# Strain along [111] under uniaxial stress as a handle on the uniaxial stress of GaPt3 (Cu3Au type)

Task: find the strain along [111] under uniaxial stress at which the uniaxial stress of GaPt3 (Cu3Au type) reaches 3.386 GPa, within 0.300 GPa. Each trial is a PET-OMat-S calculation in UPET. The settings that can be run are -1.5, -0.75, +0.75 and +1.5 %, and nothing in between.

The search begins at +0.75 %, which gives 1.684 GPa.

So far the result is too low, and it is known that more stretching needs more tensile stress. The search therefore continues with +1.5 % and obtains 3.256 GPa.

Since this is within the tolerance, no further runs are needed. In total the search took two runs.